# Selection of crystals that contain fluorine with a given density

Among 12 crystals that contain fluorine, a crystal with a density within 0.200 g/cm³ of 1.663 g/cm³ is sought. Each candidate is calculated in turn with AM05, using VASP 6.6.1.

Each candidate's mean atomic mass is known beforehand and is given here.

| candidate | mean atomic mass (u) |
|---|---|
| Cs2NaBiF6 (P4/mmm) | 61.2 |
| K2TiF6 (P-3m1) | 26.7 |
| LiAgF2 (P6_3/mmc) | 38.2 |
| GaH2F (P4/mmm) | 22.7 |
| Na2ClF (P4/mmm) | 25.1 |
| SiPbN2F2 (Cmmm) | 50.2 |
| K2NaBiF6 (P4/mmm) | 42.4 |
| K2NaScF6 (Fm-3m) | 26.0 |
| Zr2Pb2N3F3 (Pmmm) | 69.6 |
| LiTl2FeF6 (P-3m1) | 58.6 |
| ScH2F (P4/mmm) | 16.5 |
| Rb2NaBiF6 (P4/mmm) | 51.7 |

Among crystals that contain fluorine, a higher mean atomic mass has mostly gone with a higher density in earlier results, and the search uses this as a guide.

We start with SiPbN2F2, which gives 6.881 g/cm³. The result exceeds the target. The next candidate therefore has a lower mean atomic mass: ScH2F (16.5 u), which gives 1.802 g/cm³. ScH2F meets the target with 1.802 g/cm³, after two runs.